### Longitudinal speed of sound across crystals of space group P3m1

Question: which of 10 crystals of space group P3m1 has a longitudinal speed of sound of 4.338 km/s, within 0.090 km/s? We calculate the longitudinal speed of sound one candidate at a time, using PBEsol in Quantum ESPRESSO.

We list the mean atomic mass of each candidate, which is already known.

```json
[
  {"candidate": "MgZnHgS3", "mean atomic mass (u)": 64},
  {"candidate": "Al2PN", "mean atomic mass (u)": 25},
  {"candidate": "YGaN2", "mean atomic mass (u)": 47},
  {"candidate": "Al4SbAs3", "mean atomic mass (u)": 57},
  {"candidate": "SrGaSiH", "mean atomic mass (u)": 47},
  {"candidate": "SrGaSnH", "mean atomic mass (u)": 69},
  {"candidate": "AlInAsP", "mean atomic mass (u)": 62},
  {"candidate": "SrGaGeH", "mean atomic mass (u)": 58},
  {"candidate": "ScGa2InO6", "mean atomic mass (u)": 40},
  {"candidate": "MgZnSeS", "mean atomic mass (u)": 50}
]
```

We pick candidates using earlier results for crystals of space group P3m1. In that group, a higher mean atomic mass mostly means a lower longitudinal speed of sound.

For SrGaGeH, the first candidate, we get 4.600 km/s.

Too high. We move to a higher mean atomic mass and try AlInAsP (62 u). The result is 5.191 km/s.

The result for AlInAsP moved away from the target, against the rule of thumb. So the mean atomic mass is not all that matters. Since the value is too high, we look for a higher mean atomic mass. SrGaSnH has 69 u. It gives 4.062 km/s.

A straight line through the last two points hits the target near a mean atomic mass of 67 u. The best remaining match is MgZnHgS3, at 64 u. Its result is 4.328 km/s.

The result is close enough to the target. So this crystal is the one we wanted.